### Number of layers as a control on the minimum direct gap of AlAgCl4 (C2/m)

For AlAgCl4 (C2/m), the question is which number of layers yields a minimum direct gap of 3.14 eV within 0.01 eV. Calculations with rev-vdW-DF2, carried out in VASP, provide the answer. The crystal structures entering these calculations had been relaxed with PBE+D3(BJ) in a prior step. Calculations are available only at the following settings: 1, 2, 3 and 4 layers.

The search opens with a run at 4 layers, which gives 3.01 eV.

A value that is too low at the very end of the range leaves only one direction open. The search accordingly moves to 3 layers, where the result is 3.05 eV.

The change was in the right direction but too small, so we go on to 2 layers and obtain 3.13 eV.

This meets the target of 3.14 eV within the tolerance, which concludes the search after three runs.